# Adjusting the share of Sc replaced by Pb to set the lattice parameter b of Y2Sc2AlN5 (Cm)

The search concerned Y2Sc2AlN5 (Cm): at which share of Sc replaced by Pb would its lattice parameter b be 3.3706 Å, within 0.0200 Å? It was carried out with MACE-MPA-0 in MACE 0.3.16. No settings other than 0, 10, 16.67 and 25 % could be used for the runs.

Starting at 25 %, the calculation gave 3.4092 Å.

The first run used the extreme setting at one end of the available range, and its value was already too high. Only settings on one side of it could therefore bring the value down, and the next run used 16.67 %, which gave 3.3076 Å.

Although the target of 3.3706 Å lay between the results of the adjacent settings 16.67 % and 25 %, neither result fell within the tolerance. 25 % came closest, giving 3.4092 Å. Interpolating linearly between the two results, the target would have been reached at about 21.8 %.